### Crystals that contain mercury: screening by volume per atom

This record asks which of 11 crystals that contain mercury has a volume per atom of 13.93 Å³, to within 0.70 Å³. The volume per atom is calculated for one candidate at a time with r2SCAN+rVV10 in VASP.

The mean atomic mass of each candidate is already known and is listed below.

```
candidate           mean atomic mass (u)
HgF2 (fluorite)                       80
Hg2WO4 (C2/c)                         93
Ag3Hg (Cu3Au type)                   131
Hg2O (Pn-3m)                         139
HgS (P3_221)                         116
Hg2SeS (P3m1)                        128
CdHgBr4 (P-4m2)                      105
MgCdHgTe3 (P3m1)                     120
CdHgS2 (P4/mmm)                       94
CdHg4Te5 (I-4m2)                     155
CdHgSeS (P3m1)                       106
```

For crystals that contain mercury, earlier results link a higher mean atomic mass to a larger volume per atom in most cases, so candidates were chosen with this in mind.

Starting with CdHgSeS, the calculated volume per atom is 27.16 Å³.

Too high. Moving to a lower mean atomic mass, the search takes Hg2WO4, at 93 u, which returns 16.09 Å³.

To bring the value down, a candidate with a lower mean atomic mass is needed. HgF2, whose mean atomic mass is 80 u, gives 14.18 Å³.

As this is close enough to the target of 13.93 Å³, no further crystals were examined.